At which pressure does the lattice parameter a of ScAgC2 (P4/nmm) reach 3.5646 Å, within 0.0030 Å? Calculations with PBE in VASP answer this question. At present, runs can be set up at 0, 2, 4 and 6 GPa only.

With the first setting, 4 GPa, the value is 3.5807 Å. Because pressure usually shortens the lattice parameters, a value that is too high calls for a move toward 6 GPa. The run there gives 3.5642 Å.

The target of 3.5646 Å is met within the tolerance, and no further runs are needed. About 5.95 GPa would give exactly 3.5646 Å, interpolating between the runs.